We search 14 crystals of three elements for a transverse speed of sound of 3.45 km/s, within 0.10 km/s, with one PET-OMat-S calculation in UPET 0.3.1 per candidate.

The table gives the known mean atomic mass of each candidate.

```
candidate     structure  mean atomic mass (u)
MnFe2Ni3           P2/m                    57
SrAsH               R3m                    55
ZrV2H4           I4_1/a                    28
ZrTi4N5            R-3m                    35
Sc5VN6            P-3m1                    30
Ti3Al2W3            R32                    94
La2BiSb            R-3m                   152
TlSbTe2            R-3m                   145
TbNiSb     half-Heusler                   113
TaMnFe             Amm2                    97
Zn5SeS4             R3m                    53
AlMo4Se8          F-43m                    80
Si4GeSn            Imm2                    51
V4Pd5Pt3             C2                   110
```

Previous results for crystals of three elements link a higher mean atomic mass mostly to a lower transverse speed of sound, and the choice is based on this.

ZrTi4N5 comes first and gives 5.06 km/s.

The value exceeds the target, so Ti3Al2W3, with a higher mean atomic mass of 94 u, comes next and gives 2.61 km/s.

A straight line through the last two points gives a mean atomic mass of about 74 u. We take AlMo4Se8, whose mean atomic mass of 80 u is nearest among those left, and obtain 2.55 km/s.

The result for AlMo4Se8 runs against the rule of thumb and lies further from the target, so more than the mean atomic mass matters. We continue. A lower mean atomic mass should raise the result, so Si4GeSn (51 u) is calculated next, giving 3.52 km/s.

This is the crystal sought, and the search ends.